Calculations with PET-OMAD-S in UPET 0.3.1 are made, one candidate after another, to find which of 15 crystals that contain hydrogen reaches a longitudinal speed of sound of 5.426 km/s within 0.100 km/s.

Previous calculations have established the volume per atom of all candidates. The values are collected in the table that follows.

```
candidate,structure,volume per atom (Å³)
Mg2FeH6,Fm-3m,7.1
Sr4H4BrCl3,I4mm,19.3
K4HI3,Pm-3m,40.2
VH2,fluorite,6.0
Sr2HgH6,I4/mmm,12.4
SrH2,Pnma,14.2
NaHF2,R-3m,12.1
Zr3TiH8,I4/mmm,8.5
NiH,rock salt,6.2
SrGa2H2,P-3m1,15.0
Na4H3Cl,Pm-3m,17.4
Ba2HgH6,I4/mmm,14.3
Na4HCl3,Pm-3m,20.9
K2HCl,R-3m,26.6
ZrH2,I4/mmm,8.9
```

Within crystals that contain hydrogen, earlier calculations show that a lower longitudinal speed of sound mostly accompanies a larger volume per atom. Candidates are chosen with this in mind.

1. The first calculation concerns K4HI3, and the result is 2.821 km/s.
2. As the result falls short of the target, the next candidate should have a smaller volume per atom. Na4HCl3, with 20.9 Å³, gives 4.856 km/s.
3. A straight line through the preceding two results points to a volume per atom of about 15.5 Å³. The candidate nearest this value is SrGa2H2 (15.0 Å³), for which 4.342 km/s is obtained.
4. For SrGa2H2, the value departs from the target rather than approaching it, which shows that the volume per atom is not all that matters. The search goes on. Since the value is too low, Zr3TiH8 is calculated next, its volume per atom (8.5 Å³) being smaller. The result is 5.412 km/s.

Its value lies within the tolerance, and this crystal is accordingly the one that was sought. The search required four runs.